The search covers 10 crystals of space group Cm. Its aim is a mean nearest-neighbour distance of 1.78 Å, within 0.03 Å. Each step is one calculation with PBEsol in VASP. For each candidate, the mean atomic mass is known in advance:

```
candidate    mean atomic mass (u)
In5AsP4                      77.3
Ga5SbAs2P4                   62.0
TaAl7CuW2                    72.8
Al3SbAsP                     51.4
Al2Ga5InP8                   47.8
AlInB2Sb4                    81.3
YSc5InN7                     37.6
Al5Ni2Cu2Rh                  48.2
AlB6P3N4                     17.2
Al3GaIn2P6                   47.2
```

Earlier results for crystals of space group Cm show a trend. Those with a higher mean atomic mass mostly have a larger mean nearest-neighbour distance. This guides the choice of candidate.

1. Candidate one is TaAl7CuW2. The calculated value is 2.63 Å.
2. The value is too high. The search moves to a lower mean atomic mass. For AlB6P3N4, with 17.2 u, the result is 1.71 Å.
3. The value is too low. The search moves to a higher mean atomic mass. For YSc5InN7, with 37.6 u, the result is 2.23 Å.

The search ends without a match. The results so far and the rule that guided the search place the wanted mean atomic mass between 17.2 u and 37.6 u. No untried candidate has a mean atomic mass in that range. The closest result was that of AlB6P3N4, at 1.71 Å.